Selecting from crystals of space group Cm by formation energy

This example searches 11 crystals of space group Cm for a formation energy of -1.649 eV/atom, within 0.060 eV/atom. Using VASP 6.6.1 with PBE, we calculate the candidates one by one.

The table below lists the volume per atom of each candidate, taken from earlier calculations.

\begin{tabular}{lr}
\hline
candidate & volume per atom (Å³) \\
\hline
Lu2AlGaO6 & 12.02 \\
Zn3BeO4 & 10.91 \\
CuAg2TeS3Cl & 23.89 \\
Cd3Te2S & 32.61 \\
Ta5VC2N4 & 11.50 \\
Al3Ga2As3P2 & 22.46 \\
Al5InAs3P3 & 23.02 \\
Al2Ga4Sb2AsP3 & 24.10 \\
Ge2Sb2Te3Se2 & 30.81 \\
MnHgS2 & 23.88 \\
Ga5AsP3N & 19.29 \\
\hline
\end{tabular}

For crystals of space group Cm, a larger volume per atom has mostly gone together with a higher formation energy in earlier results. We use this to decide which candidate to try.

For the first candidate, Ta5VC2N4, the formation energy is -0.875 eV/atom. This is too high, so a crystal with a smaller volume per atom comes next: Zn3BeO4, with 10.91 Å³. It gives -1.676 eV/atom. Since the result lies within the tolerance of the target, this is the crystal we were searching for.